Strain along [100] under uniaxial stress as a route to a target maximum zone-centre phonon frequency without LO shift in SnSiO4 (Cmmm)

The question is at which strain along [100] under uniaxial stress the maximum zone-centre phonon frequency without LO shift of SnSiO4 (Cmmm) reaches 813.73 cm⁻¹, within 1.00 cm⁻¹. Calculations with PBEsol in VASP 6.6.1 answer it. Calculations are available only at -1.6, -0.8, 0, +0.8 and +1.6 %, so the answer must be chosen from these settings.

The first run, at 0 %, gives 826.26 cm⁻¹. The value is above the target. As a single point gives no direction, the next run is at +1.6 %, which yields 814.05 cm⁻¹. This meets the target of 813.73 cm⁻¹ within the tolerance, and no further runs are needed.